## ZnS (R3m): finding the thickness of a film with (11-20) faces that gives the wanted band gap

The question here is which thickness of a film with (11-20) faces brings the band gap of ZnS (R3m) to 2.59 eV, within 0.02 eV. I ran PBE in VASP to find it. The available runs cover 3.8, 5.8, 7.7 and 9.6 Å and nothing in between.

I start at 3.8 Å and get 2.96 eV. My first run used a setting at one end of the available range, and the value came out too high. That left only the settings on one side. I ran 5.8 Å next, and it gave 2.59 eV. That is close enough, so no further runs were needed.